Here the biaxial strain in the (10-10) plane is varied until the density of LaCrO3 (R-3c) comes to 6.82 g/cm³, allowing 0.02 g/cm³ either way. Each run is a PBEsol calculation in VASP. Only the following settings can be run: -3, -1.5, 0, +1.5 and +3 %.

I started at 0 %, which gives 6.98 g/cm³. Here it helps to recall that stretching a crystal usually lowers its density. The value is currently too high, so the next run uses +1.5 % and gives 6.93 g/cm³. Drawing a straight line through the last two points puts the target near +4.8 %. I used +3 %, the closest available setting, and got 6.82 g/cm³. That falls within the tolerance around the target, which ends the search.

To keep track, this table collects each run mentioned above in chronological order.

```
strain (%)  density (g/cm³)
0                      6.98
1.5                    6.93
3                      6.82
```